## Finding the biaxial strain in the (0001) plane that gives BN (P-6m2) a target volume per atom

Which biaxial strain in the (0001) plane gives BN (P-6m2) a volume per atom of 8.631 Å³, to within 0.030 Å³? Runs with LDA in VASP settle the question. Only the settings -1.6, -0.8, 0, +0.8 and +1.6 % are available for runs.

The search begins at +0.8 %, which gives 8.747 Å³. So far the result is too high. We know that stretching a crystal usually gives it more volume. This tells us which side to search, and the next run uses 0 %, which gives 8.613 Å³. That meets the target within the tolerance. The search ends here, after two runs.